Using r2SCAN in the unnamed plane-wave code, I look for the share of Zn replaced by Cd at which the volume per atom of Mg4Zn3O7 (C2/m) equals 11.1 Å³, within 0.1 Å³. Keep in mind that the calculations cover just 0, 33.3, 66.7 and 100 %. Values in between were not computed.

My first run, at 66.7 %, gives 10.6 Å³. The value is below the target. With a single run I cannot tell the direction, so I try 0 % next and get 9.5 Å³.

Drawing a straight line through the last two results, I expect the target near 97 %. I run the closest available setting, 100 %, and get 11.1 Å³. Close enough: the search finishes here, after three runs in total.

For reference, I collect every run from the steps above in the following table, in the order in which they were made.

```
share replaced (%),volume per atom (Å³)
66.7,10.6
0,9.5
100,11.1
```